The question was at which pressure the density of TaNbP2 (P-6m2) reaches 9.5 g/cm³, within 0.1 g/cm³. I answered it with r2SCAN+rVV10 calculations in the unnamed plane-wave code. For the setting itself, the options are limited to 0, 4, 8 and 16 GPa.

At 4 GPa, the first result was 9.0 g/cm³. With the current value too low, and given that pressure raises the density, the sensible next step was 8 GPa. It produced 9.2 g/cm³. The last two runs, joined by a straight line, point to roughly 14.0 GPa. I used 16 GPa, the closest available, and it gave 9.5 g/cm³. That was close enough, so the search ended after three runs.